**A target effective hole mass among crystals that contain calcium**

The task is to find which of 12 crystals that contain calcium has an effective hole mass of 2.4 mₑ, within 0.1 mₑ. The effective hole mass is calculated for one candidate at a time with PBE+D3(BJ) in VASP. Earlier calculations provide the band gap for the candidates as follows.

| candidate | band gap (eV) |
|---|---|
| CaH2O2 (P-3m1) | 4.31 |
| Na2CaH2Cl2 (P4/mmm) | 2.62 |
| Ca2SnPbF8 (P4mm) | 3.36 |
| CaMgPBr (R3m) | 1.88 |
| Ca4AsI5 (I4/mmm) | 1.91 |
| CaMgPI (R3m) | 1.83 |
| CaBr2 (Pnnm) | 4.54 |
| CaClF (P3m1) | 4.70 |
| BaCaH4 (P-6m2) | 0.56 |
| CaMgH4O4 (C2/m) | 4.13 |
| CaLi2ZrO4 (P-3m1) | 0.36 |
| Ca2I3Br (P3m1) | 3.60 |

In crystals that contain calcium, the effective hole mass is mostly larger when the band gap is larger, as earlier results show. The search uses this trend to pick candidates. First calculated is Ca2I3Br. Its effective hole mass comes out as 0.8 mₑ. Since the value is below the target, a crystal with a larger band gap is chosen next. This is CaClF, at 4.70 eV, and it gives 2.3 mₑ. The value meets the target 2.4 mₑ within the tolerance, so this crystal is the result of the search.